Matching a set mean nearest-neighbour distance within a group of crystals that contain silver

The search looks among 16 crystals that contain silver for one with a mean nearest-neighbour distance of 2.98 Å, within 0.04 Å. Each candidate is calculated in turn with PBE in VASP. The mean atomic mass of each candidate is already known. It is listed below.

```
candidate      structure  mean atomic mass (u)
Na2InAgP2          P-4m2                 55.10
Li4InAg3S4         P-43m                 49.54
Sr2Ag2PbAs         P-6m2                112.18
CsAgF3            I4/mcm                 59.55
GaAgO2          P6_3/mmc                 52.40
Ni3Ag2Sn2           C2/m                 89.89
La2ZnAgSb4         P-4m2                117.26
Ga3Ag3Sn2           Pmm2                 96.27
NaAgO             P4/mmm                 48.95
CdAgSb      half-Heusler                114.01
Al6NiAg            P-6m2                 41.06
CdAg2Pb             Pmm2                133.84
BaGaAgF6            P312                 47.66
Cs2AgSbI6          Fm-3m                125.69
AgS3               Im-3m                 51.01
Cs4InAgH8           Cmmm                 54.46
```

The search was guided by earlier results for crystals that contain silver. In these, the mean nearest-neighbour distance is mostly larger where the mean atomic mass is higher. First, BaGaAgF6 is tried. It gives a mean nearest-neighbour distance of 2.08 Å. The result is too low. The next crystal, Cs2AgSbI6, has a higher mean atomic mass of 125.69 u. It yields 3.28 Å. A straight line through the last two results puts the target at a mean atomic mass of about 106.18 u. Of the remaining candidates, Sr2Ag2PbAs comes nearest, with 112.18 u. It gives 2.95 Å. This is the crystal that was looked for. No further crystals were checked.